Among 11 films with (111) faces that contain gold, one is sought whose surface energy lies within 0.030 J/m² of 1.321 J/m². Candidates are calculated one after the other, using EAM in LAMMPS.

Below is the mean nearest-neighbour distance for every candidate. These values were calculated earlier.

```json
[
  {"candidate": "AuPt3(111)", "crystal structure": "Cu3Au type", "film": "11.6 Å", "mean nearest-neighbour distance (Å)": 2.719},
  {"candidate": "AgAu3(111)", "crystal structure": "Cu3Au type", "film": "4.7 Å", "mean nearest-neighbour distance (Å)": 2.734},
  {"candidate": "Au(111)", "crystal structure": "fcc", "film": "21.2 Å", "mean nearest-neighbour distance (Å)": 2.827},
  {"candidate": "AuPd3(111)", "crystal structure": "Cu3Au type", "film": "6.8 Å", "mean nearest-neighbour distance (Å)": 2.730},
  {"candidate": "CuAu3(111)", "crystal structure": "Cu3Au type", "film": "11.5 Å", "mean nearest-neighbour distance (Å)": 2.710},
  {"candidate": "Cu3Au(111)", "crystal structure": "Cu3Au type", "film": "6.4 Å", "mean nearest-neighbour distance (Å)": 2.574},
  {"candidate": "Au3Pd(111)", "crystal structure": "Cu3Au type", "film": "9.3 Å", "mean nearest-neighbour distance (Å)": 2.774},
  {"candidate": "Au3Pt(111)", "crystal structure": "Cu3Au type", "film": "9.3 Å", "mean nearest-neighbour distance (Å)": 2.751},
  {"candidate": "Co3Au(111)", "crystal structure": "Cu3Au type", "film": "6.3 Å", "mean nearest-neighbour distance (Å)": 2.559},
  {"candidate": "Ag3Au(111)", "crystal structure": "Cu3Au type", "film": "7.0 Å", "mean nearest-neighbour distance (Å)": 2.827},
  {"candidate": "NiAu3(111)", "crystal structure": "Cu3Au type", "film": "9.1 Å", "mean nearest-neighbour distance (Å)": 2.699}
]
```

For films with (111) faces that contain gold, the surface energy mostly falls as the mean nearest-neighbour distance rises. Earlier results show this. The choice of the next candidate follows it. The search starts with AgAu3(111). The result is 0.922 J/m². Too low. Cu3Au(111) is chosen next for its smaller mean nearest-neighbour distance of 2.574 Å. The result is 1.317 J/m². That is close enough to 1.321 J/m². This crystal is the one looked for.